### How the pressure was adjusted to set the mean nearest-neighbour distance of Zr4HfO10 (R-3m)

In this example we wanted to know at which pressure the mean nearest-neighbour distance of Zr4HfO10 (R-3m) reached 2.173 Å, within 0.002 Å. We answered this with PBEsol calculations in the unnamed code. We could only run calculations at 0, 4, 8 and 12 GPa, so we limited the search to these settings.

Our first run was at 12 GPa. It gave 2.158 Å. We were too low at this stage. Since pressure usually brings the atoms closer together, we moved to 8 GPa, on the side that should correct this. That run gave 2.167 Å.

From the last two points, a straight line gave about 5.3 GPa for the target. The nearest available setting was 4 GPa. It gave 2.177 Å. We had run out of settings to try. The two neighbouring settings 4 GPa and 8 GPa bracketed the target of 2.173 Å, yet both missed the tolerance. Of the two, 4 GPa came closer, giving 2.177 Å. A linear estimate between them put the target at roughly 5.6 GPa.